The formation energy of crystals that contain iodine and the search for a set value

Goal: a formation energy of −1.963 eV/atom, within 0.080 eV/atom. Candidates: 12 crystals that contain iodine. Method: r2SCAN in GPAW, one candidate per run. From earlier calculations, the volume per atom of each candidate is known:

| candidate | structure | volume per atom (Å³) |
|---|---|---|
| Rb2IBr | P4/mmm | 46.458 |
| CsSnIBr2 | P4/mmm | 42.756 |
| Sr2IBr2Cl | P3m1 | 46.790 |
| CsRbPdIBr5 | Imm2 | 34.879 |
| Cd2AsI | P-6m2 | 27.326 |
| TlPbI3 | Cmcm | 42.151 |
| Cu4I3Cl | P-43m | 25.602 |
| RbGeI3 | R3m | 43.446 |
| BaIF | P4/nmm | 29.631 |
| TlAgI2 | I4/mcm | 34.413 |
| MgNiPI | Pmm2 | 24.471 |
| KI | CsCl type | 39.517 |

For crystals that contain iodine, a larger volume per atom mostly means a lower formation energy. We use this to choose the next candidate. The search begins with TlPbI3, which gives −0.914 eV/atom. This is too high. So the next crystal should have a larger volume per atom. We take Sr2IBr2Cl, with volume per atom 46.790 Å³. It gives −2.290 eV/atom. A straight line through the last two results reaches the target at a volume per atom near 45.688 Å³. The closest candidate still left is Rb2IBr (46.458 Å³), which gives −1.961 eV/atom. That matches the target. The search stops here.